### Selecting among tin-doped crystals by their changes in volume per atom

Using the unnamed code at the r2SCAN+SOC level, I search 11 tin-doped crystals for a change in volume per atom of 1.630 %, with a tolerance of 0.200 %, calculating one candidate at a time.

For each candidate, earlier calculations provide the distance to the site's neighbours, which I list below.

| candidate | crystal structure | defect | mean distance to neighbours (Å) |
|---|---|---|---|
| Nb2GaC | P6_3/mmc | Sn-doped, cell of 32 atoms | 3.02 |
| CdP2 | Pna2_1 | Sn-doped, cell of 24 atoms | 2.49 |
| Cr3Si | Pm-3n | Sn-doped, cell of 32 atoms | 2.69 |
| Sc3InN | Pm-3m | Sn-doped, cell of 35 atoms | 3.15 |
| Ti3In | P6_3/mmc | Sn-doped, cell of 24 atoms | 2.94 |
| AlCo2Si2 | P-3m1 | Sn-doped, cell of 45 atoms | 2.44 |
| TaV2 | cubic Laves | Sn-doped, cell of 24 atoms | 3.03 |
| TiS | NiAs type | Sn-doped, cell of 36 atoms | 2.65 |
| AlAgO2 | R-3m | Sn-doped, cell of 28 atoms | 2.05 |
| SiC | R3m | Sn-doped, cell of 40 atoms | 2.07 |
| Al3Ni2 | P-3m1 | Sn-doped, cell of 30 atoms | 2.74 |

Earlier results for tin-doped crystals show that those with a larger distance to the site's neighbours mostly have a smaller change in volume per atom. I use this trend to guide the choice of the next candidate.

1. For the first candidate, Sn-doped Nb2GaC, the calculation gives 1.175 %.
2. With the result below the target, I move to Sn-doped Ti3In, whose distance to the site's neighbours of 2.94 Å is smaller. The calculation gives −0.194 %.
3. Sn-doped Ti3In does not follow the rule of thumb, indicating that factors other than the distance to the site's neighbours also count. Since the value is too low, the next candidate should have a smaller distance to the site's neighbours. I take Sn-doped CdP2 (2.49 Å), which yields 3.149 %.
4. Drawing a straight line through the two most recent results, I place the target at a distance to the site's neighbours of about 2.69 Å. Among those left, Sn-doped Cr3Si (2.69 Å) lies nearest and gives 2.986 %.
5. Since the value is too high, the next candidate should have a larger distance to the site's neighbours. I take Sn-doped Al3Ni2 (2.74 Å), which yields 1.557 %.

This crystal is the one sought, as its value is close enough to 1.630 % to meet the tolerance.